Search among crystals that contain aluminium by band gap

A band gap of 5.419 eV, within 0.070 eV, is the target for a search among 10 crystals that contain aluminium. Each candidate is calculated in turn with HSE06@PBE in GPAW. Before these calculations, the structures were relaxed with PBE.

Each candidate is listed below with its known mean atomic mass.

\begin{tabular}{lrr}
\hline
candidate & structure & mean atomic mass (u) \\
\hline
Al2InN3 & Pm & 35 \\
LiAlO2 & P6\_3/mmc & 16 \\
Al3Ga3AsP5 & P1 & 43 \\
Y3AlGa3InN8 & Pm & 46 \\
Na2AlGaO4 & P-3m1 & 26 \\
Al5InN6 & P3m1 & 28 \\
AlGa3As3P & Cm & 61 \\
Al2Ga2InAsP4 & Cm & 51 \\
Al2In2SbAs3 & Fmm2 & 79 \\
Al4Sb3As & Amm2 & 69 \\
\hline
\end{tabular}

For crystals that contain aluminium, earlier results indicate that the band gap is mostly smaller where the mean atomic mass is higher. Candidates are chosen accordingly. The search starts with Al4Sb3As, which gives 1.004 eV. A lower mean atomic mass is sought because the last value is too low. The candidate LiAlO2 (16 u) is taken and gives 5.438 eV. This crystal is therefore the one sought, and the search ends after two runs.